### Selecting a crystal by band gap from crystals of space group Cc

The question here is which of 11 crystals of space group Cc has a band gap of 1.34 eV, within 0.10 eV. I calculated the band gap for one candidate at a time with LDA in SIESTA 5.4.2. The structures used here had previously been relaxed with PBE.

The mean atomic mass of each candidate is already known and is listed below.

| candidate | mean atomic mass (u) |
|---|---|
| SnCO4 | 32.45 |
| Ga2Se3 | 75.27 |
| NbInBi | 138.90 |
| NbGaBi | 123.87 |
| GeCO4 | 24.77 |
| Al3AsP2 | 36.30 |
| HfCO4 | 42.42 |
| Ti2N2O | 27.95 |
| Al2GaSb3 | 81.49 |
| NbAlBi | 109.62 |
| GaCuAsCl | 60.91 |

In earlier results for crystals of space group Cc, those with a higher mean atomic mass mostly had a smaller band gap. I relied on this when choosing the next candidate.

I began with GeCO4, which gave 3.36 eV.

With the result too high, a higher mean atomic mass was called for, and Al2GaSb3 (81.49 u) came next, giving 0.65 eV.

From the last two results, a linear estimate pointed to a mean atomic mass of about 67.05 u. Among the remaining candidates, GaCuAsCl was closest, with 60.91 u, and its result was 0.31 eV.

The result for GaCuAsCl moved away from the target, against the rule of thumb, so the mean atomic mass is not all that counts. To bring the value up, I chose SnCO4, whose mean atomic mass is lower at 32.45 u. Its result was 1.46 eV.

I estimated the required mean atomic mass at about 35.42 u with a straight line through the last two points. Al3AsP2, at 36.30 u, was the closest match left and gave 1.43 eV.

That places the crystal within the tolerance, and the search among the candidates ended there.